The task was to find the biaxial strain in the (0001) plane that brought the strain normal to the plane of In4AsP3 (R3m) to 0.58 %, within 0.10 %. Calculations were done with PET-OMAD-S in UPET 0.3.1. Runs were possible only at -2, -1, +1 and +2 %.

Starting at +1 %, we obtained -0.59 %. So far the value had been too low. As a crystal that is stretched in a plane usually gets thinner across it, the search continued at -1 %, where the result was 0.64 %. The run at -1 % gave 0.64 %, which met the target of 0.58 %, after two runs. Interpolating between runs, exactly 0.58 % would have been reached at about -0.90 %.